### Finding the pressure that gives GaCu2Ir (Heusler) a target volume per atom

This search looks for the pressure that brings the volume per atom of GaCu2Ir (Heusler) to 12.679 Å³, to within 0.060 Å³, using PBEsol calculations in GPAW. The set of permitted settings is limited to 0, 5, 10, 15 and 20 GPa.

The search starts at 0 GPa, where the result is 12.853 Å³.

The result is too high, and because pressure lowers the volume per atom, the search moves to 10 GPa. This run gives 12.295 Å³.

Drawing a straight line through the last two results puts the target near 3.1 GPa. The next run uses 5 GPa and gives 12.557 Å³.

Between 0 GPa and 5 GPa the result passes the target of 12.679 Å³, but both values stay outside the tolerance and no further setting is available. The best result is 12.557 Å³, at 5 GPa. A straight line through the two results reaches the target at about 2.9 GPa.